Finding the biaxial strain in the (001) plane that gives GaP (zinc blende) a chosen mean nearest-neighbour distance

For GaP (zinc blende), the mean nearest-neighbour distance is to be brought to 2.364 Å within 0.001 Å by choosing the biaxial strain in the (001) plane. Runs use PET-OMat-S+D3(BJ) in UPET. No setting other than -0.75, 0, +0.75 and +1.5 % can be run.

The search begins at 0 %, which gives 2.358 Å. So far the result is too low. It is known that stretching a crystal usually moves its atoms apart. The search therefore moves to +0.75 %, which gives 2.364 Å. That meets the target of 2.364 Å within the tolerance, so no further runs are needed.